The target is a Fermi velocity of 5.93 ×10⁵ m/s for MoP (WC type), within 0.02 ×10⁵ m/s, and the variable to adjust is the strain along [0001] under uniaxial stress. Each run was a calculation with r2SCAN in GPAW. In practice, runs were possible at the following settings and no others: -2.4, -1.6, -0.8 and 0 %.

The first run, at 0 %, gives 6.30 ×10⁵ m/s.
The first run used the setting at one end of the available range, and the value it gave was too high. This meant that only the settings on one side of it were left to try, so the next run used -1.6 %, which gave 6.07 ×10⁵ m/s.
The last two runs, joined by a straight line, point to about -2.57 %. At -2.4 %, the closest setting to that, the value is 5.94 ×10⁵ m/s.
This lies close enough to the target of 5.93 ×10⁵ m/s, and the search was therefore stopped after three runs.